Finding the share of Cu replaced by Co at which Cu (fcc) reaches a target density

Which share of Cu replaced by Co gives Cu (fcc) a density of 8.857 g/cm³, within 0.007 g/cm³? Runs with MACE-MPA-0 in MACE are carried out until this is settled. Runs are available at 0, 25, 50, 75 and 100 % and at no other settings.

The run at 25 % serves as a starting point and gives 8.843 g/cm³.

Too low so far. To find out which way the value moves, we try 50 % and obtain 8.877 g/cm³. No available setting meets the tolerance. The target of 8.857 g/cm³ falls between the results for the neighbouring settings 25 % and 50 %, and the closest result is that of 25 %, namely 8.843 g/cm³. Linear interpolation between the two places the target at about 35 %.